Goal: the biaxial strain in the (001) plane at which the in-plane stress of Mg4ZnO5 (I4/m) reaches -3.203 GPa, within 0.700 GPa. Calculations use rigid-ion Morse in LAMMPS. The choice is limited to -2, -1, +1 and +2 %. Runs at other settings are not possible.

The search starts at -2 %, which gives -7.643 GPa. More stretching needs more tensile stress. The value so far is too low. So +1 % is tried next. It gives 3.059 GPa. Drawing a straight line through the two latest runs points to about -0.8 %. So the next run is at -1 %, which gives -3.552 GPa. This lies within the tolerance. The search ends.